## Exercise: the minimum direct gap of Sc2Ge2Te5 (P-3m1) as a function of the strain along [1-100] under uniaxial stress

Using FLEUR MaX-R8.1 and PW91, we search for the strain along [1-100] under uniaxial stress at which Sc2Ge2Te5 (P-3m1) reaches a minimum direct gap of 0.731 eV within 0.007 eV. The crystal structures used here had previously been relaxed with rev-vdW-DF2. Calculations are available only at the following settings: -4.5, -3, -1.5 and 0 %.

We begin at 0 % and obtain 0.783 eV. Here the first result is too high, and it came from an extreme setting. That leaves settings on one side only. Taking -1.5 % next, we obtain 0.753 eV. Fitting a straight line to the last two results puts the target at roughly -2.6 %. Running at -3 %, the nearest setting, gives 0.716 eV. The settings -3 % and -1.5 % are neighbours, and the target of 0.731 eV lies between their results, yet neither result is close enough. The nearer one is -3 %, with 0.716 eV. A straight line between the two results reaches the target at about -2.4 %.